Here the task is to find, among 11 crystals of four elements, a crystal whose effective hole mass is 1.38 mₑ, with a tolerance of 0.07 mₑ. Each candidate is calculated separately with PBE, running GPAW. From earlier calculations I already know the minimum direct gap of each candidate:

```json
[
  {"candidate": "Zr3Hf3Si2O16", "structure": "C2", "minimum direct gap (eV)": 4.155},
  {"candidate": "TiZnTl2S4", "structure": "C2/m", "minimum direct gap (eV)": 0.474},
  {"candidate": "GePb2SeS2", "structure": "P3m1", "minimum direct gap (eV)": 0.471},
  {"candidate": "ScBiSeO2", "structure": "I4mm", "minimum direct gap (eV)": 1.871},
  {"candidate": "Ca2Mg4Bi3As", "structure": "Cm", "minimum direct gap (eV)": 0.494},
  {"candidate": "Ba3Ta2CdO9", "structure": "P-3m1", "minimum direct gap (eV)": 3.636},
  {"candidate": "LaTi2TaO8", "structure": "I-4m2", "minimum direct gap (eV)": 2.636},
  {"candidate": "Tl12Br8NF", "structure": "P4/m", "minimum direct gap (eV)": 1.064},
  {"candidate": "ZrHfTiO6", "structure": "P3m1", "minimum direct gap (eV)": 1.996},
  {"candidate": "KScZr2O6", "structure": "Amm2", "minimum direct gap (eV)": 3.677},
  {"candidate": "Zn2Cd3HgTe6", "structure": "P3m1", "minimum direct gap (eV)": 0.304}
]
```

For crystals of four elements, I know from earlier results that the effective hole mass mostly rises with the minimum direct gap. Where I need a larger effective hole mass, I pick a candidate whose minimum direct gap is larger.

My first choice is Zr3Hf3Si2O16, with a result of 2.33 mₑ.

Since the value lies above the target, I choose a crystal with a smaller minimum direct gap. This is LaTi2TaO8 (2.636 eV), which gives 1.36 mₑ.

The result lies within the tolerance of the target, which makes this the crystal I wanted.